## Screening of crystals of space group P4/mmm for a set density

PBE calculations in VASP are run one candidate at a time to find which of 10 crystals of space group P4/mmm has a density of 7.1 g/cm³, within 0.2 g/cm³.

Each candidate's mean atomic mass is known beforehand and shown in the table below.

| candidate | mean atomic mass (u) |
|---|---|
| IrWO6 | 59 |
| InPt5Pb | 185 |
| ZrCrN2 | 43 |
| ScZrRu6C2 | 77 |
| NaNb2FeO6 | 36 |
| Sn2Pb2Te3Se | 139 |
| TiTaMo2 | 105 |
| LiSn2BiO6 | 55 |
| CsLaHf2O6 | 72 |
| Hf3NbN4 | 86 |

For crystals of space group P4/mmm, earlier results indicate that the density is mostly higher where the mean atomic mass is higher, which informs the choice of candidate. The first candidate is ZrCrN2, with a density of 6.5 g/cm³. Too low. Next comes LiSn2BiO6, whose mean atomic mass is higher at 55 u, and it gives 6.8 g/cm³. Drawing a straight line through the last two results points to a mean atomic mass of about 67 u. CsLaHf2O6, with 72 u, is nearest among those left and gives 8.3 g/cm³. A straight line through the last two results puts the target at a mean atomic mass of about 58 u. Of those left, IrWO6 comes nearest (59 u), and it gives 7.1 g/cm³. That value lies within the tolerance, and the search among crystals ends here after four runs.